Finding the pressure that gives AlB3N4 (R3m) a chosen minimum direct gap

We want the minimum direct gap of AlB3N4 (R3m) to come to 0.84 eV, give or take 0.01 eV, by changing the pressure. Each run is a calculation with r2SCAN+rVV10 in the unnamed code. The atomic positions and cell shapes come from an earlier relaxation with rVV10. Only the following settings are available for runs: 0, 0.5, 1 and 1.5 GPa.

Starting at 0 GPa, we find 0.64 eV. An initial calculation at the limit of the range gave a value below the target. Only settings in one direction are therefore left, and 0.5 GPa follows with 0.71 eV. If the value changes linearly, the target lies at about 1.43 GPa. So we take 1.5 GPa, the nearest setting, and find 0.85 eV. This result is close enough to the target of 0.84 eV, and we stop here after three runs.